For Sc3In2N5 (R-3m), which biaxial strain in the (0001) plane brings the minimum direct gap to 1.21 eV, within 0.01 eV? Each trial is a PBEsol calculation in VASP. The available settings are -1.6, -0.8, 0, +0.8 and +1.6 %. There are no runs at any other setting.

At 0 %, the result is 1.15 eV. -0.8 % next, since the result is too low and a single run shows no direction. It gives 1.09 eV. On a straight line through the last two results, the target sits at about +0.80 %. At +0.8 %, the nearest setting, we get 1.21 eV. That is within the tolerance, so the search stops here.

For reference, the runs just described, in the order they were carried out:

| strain (%) | minimum direct gap (eV) |
|---|---|
| 0 | 1.15 |
| -0.8 | 1.09 |
| 0.8 | 1.21 |